For SiO2 (rutile), the question is which biaxial strain in the (100) plane gives a band gap of 5.18 eV within 0.02 eV. It is answered with PBEsol calculations, run in the unnamed plane-wave code. Runs are possible at -1, -0.5, 0, +0.5 and +1 %, and not at any setting in between.

A first run is made at 0 %. It gives 5.35 eV. This lies above the target. To see which way the value moves, a second run is made at +1 %, which gives 5.13 eV.

The target falls between the values at 0 % and +1 %. A run at +0.5 %, between the two, gives 5.24 eV. The target of 5.18 eV falls between the results for +0.5 % and +1 %, which are adjacent settings, and neither result is close enough. Of the two, +1 % comes nearest with 5.13 eV. Interpolating linearly, the target would be met at roughly +0.77 %.